This section determines the pressure at which the lattice parameter c of HgS (P3_221) reaches 9.4327 Å, within 0.0080 Å. The answer is obtained from HSE06+D3 calculations in VASP. The available runs are restricted to the settings 0, 0.5, 1, 1.5 and 2 GPa.

The first run, at 0 GPa, gives 9.6204 Å. The last value was too high. Because pressure usually shortens the lattice parameters, the search continued at 0.5 GPa, where the value is 9.5544 Å. The last two results, joined by a straight line, reach the target at roughly 1.42 GPa. At 1.5 GPa, the nearest available setting, the result is 9.4482 Å. Moving further in the same direction, to 2 GPa, gives 9.4090 Å, since the previous step was insufficient. Neither 1.5 GPa nor 2 GPa, which are neighbours among the available settings, gives a result within the tolerance, although the target of 9.4327 Å lies between them. The nearest is 1.5 GPa with 9.4482 Å. Interpolating linearly, the target would be reached at about 1.70 GPa.